The workflow varies the pressure for ZrCdBr2O2 (P4mm). It stops when the calculated minimum direct gap is within 0.008 eV of 1.029 eV. All runs use LDA in SIESTA. Structure relaxation was done in a separate step with PBE+D3(BJ). Calculations are restricted to the settings 0, 1, 2 and 4 GPa.

The first run is at 1 GPa. It gives 1.050 eV.

This value is too high. A single run does not show which direction lowers it. A second run is therefore made at 2 GPa. It gives 1.011 eV. The target of 1.029 eV lies between the results for 1 GPa and 2 GPa. These two settings are neighbours in the available range. Neither result is within the tolerance. The closest is 2 GPa, with 1.011 eV. A straight line between the two results reaches the target at about 1.5 GPa.